## A crystal with a set ionisation energy, sought among films that contain nitrogen

The task is to find, among 13 films that contain nitrogen, a crystal whose ionisation energy is 6.338 eV, with a tolerance of 0.100 eV. Each candidate is calculated in turn using LDA in GPAW. Earlier calculations give the band gap for every candidate, as set out in the following table.

```
candidate,crystal structure,film,band gap (eV)
Al2PN(11-20),P3m1,5.2 Å,1.357
MgGeN2(100),Pna2_1,8.2 Å,1.408
Si15As2N18(0001),–,"7 Å, As at the surface",1.177
Si3N4(0001),P6_3/m,7.2 Å,1.850
SiGeN2O(010),Cc,8.4 Å,2.338
ScInN2(010),Pmmn,6.8 Å,1.404
KNO3(010),Pnma,7.9 Å,2.395
Sc2AlN3(001),Cmcm,4.3 Å,0.995
Si6AsN5O3(110),–,"14 Å, As at the surface",0.867
YN(001),rock salt,7.2 Å,0.181
Si2N2O(110),Cmc2_1,9.3 Å,3.639
B5P3N2(110),–,"8 Å, N at the surface",0.395
SiGeSnN4(010),P2_1/m,6.2 Å,0.691
```

Within films that contain nitrogen, earlier calculations suggest that a larger band gap usually comes with a higher ionisation energy. That tendency guides which candidate is tried next.

The first candidate is Si2N2O(110), whose ionisation energy comes out as 6.935 eV. Since the value exceeds the target, the next candidate should have a smaller band gap. This is KNO3(010), at 2.395 eV, which yields 6.355 eV. The result fits the target, so this is the crystal in question. In all, two runs were made.